This section looks for the share of Sc replaced by Al that brings the lattice parameter b of YSc4N5 (Immm) to 4.58 Å within 0.01 Å. Each run is a SevenNet-l3i5+D3(BJ) calculation in SevenNet 0.13.0. Calculations are limited to this set: 0, 25, 50, 75 and 100 %.

Our starting point is 50 %, with a result of 4.53 Å.

The value is below the target, but from a single run we cannot tell the direction. A second run at 25 % gives 4.56 Å.

A straight line through the last two runs reaches the target at about 8 %. The nearest setting available is 0 %, which gives 4.58 Å.

The result lies within the tolerance, which completes the search.